Here the aim is to adjust the strain along [010] under uniaxial stress until the transverse strain of NbWSi4 (C2/m) comes within 0.04 % of 0.18 %. Each run is a calculation with PET-OMAD-S in UPET. It should be kept in mind that runs are possible at -1.5, -0.75, +0.75 and +1.5 % and at no other settings.

To begin with, we try +1.5 %, and the result is -0.37 %. The value so far is too low. We know that a crystal that is stretched in one direction usually shrinks across it, so the next setting to try is +0.75 %. It gives -0.19 %. Assuming a straight line through the two most recent points, we expect the target at about -0.79 %. The run at -0.75 %, the nearest available setting, gives 0.19 %. The value agrees with the target of 0.18 % within the tolerance, which concludes the search after three runs.